**Setting the isotropic strain to reach a wanted shortest interatomic distance for CuScO2 (P6_3/mmc)**

Here is a search problem. For CuScO2 (P6_3/mmc), at which isotropic strain does the shortest interatomic distance come to 1.771 Å within 0.003 Å? The runs use PBEsol in the unnamed code. Keep in mind that results can be obtained for -3, -2.25, -1.5, -0.75 and 0 % only, so those are the settings we can check.

As a starting point we take 0 %, which gives 1.811 Å.

The value so far is too high. Since stretching the lattice lengthens the bonds, the next setting should be -1.5 %. It gives 1.783 Å.

A linear estimate from the last two runs puts the target at roughly -2.14 %. The nearest setting we can use is -2.25 %, which gives 1.770 Å.

This meets the target of 1.771 Å within the tolerance, which took three runs in all.